For WPN3 (Amm2), we want the biaxial strain in the (010) plane that gives a volume per atom of 13.32 Å³ within 0.02 Å³. Calculations with PET-OMAD-S in UPET 0.3.1 settle this. We can run the calculations at -1, 0, +1 and +2 %, and at no other settings.

The first run, at +2 %, gives 13.66 Å³. The value so far is too high. Since stretching a crystal usually gives it more volume, the next run uses +1 %, which gives 13.49 Å³.

A straight line through the two latest results hits the target at about 0.0 %. The closest setting is 0 %, with a result of 13.32 Å³. This result is close enough to 13.32 Å³, so we stop here.